**On the biaxial strain in the (0001) plane required for a given mean nearest-neighbour distance of SiGe3O8 (R-3)**

The question considered here is which biaxial strain in the (0001) plane gives SiGe3O8 (R-3) a mean nearest-neighbour distance of 1.882 Å, to within 0.003 Å. It is answered with MACE-MPA-0 calculations carried out in MACE 0.3.16. The set of settings at which calculations were possible is limited to -1.2, 0, +1.2 and +2.4 %.

The starting point is 0 %, for which the calculation returns 1.862 Å. Given that the present result is too low, and given that stretching a crystal usually moves its atoms apart, the appropriate next setting is +2.4 %. It gives 1.895 Å. A linear estimate from the last two runs places the target near +1.5 %. The closest setting that can be used is +1.2 %, and there the value is 1.880 Å. The result is therefore within the tolerance, and the search concludes.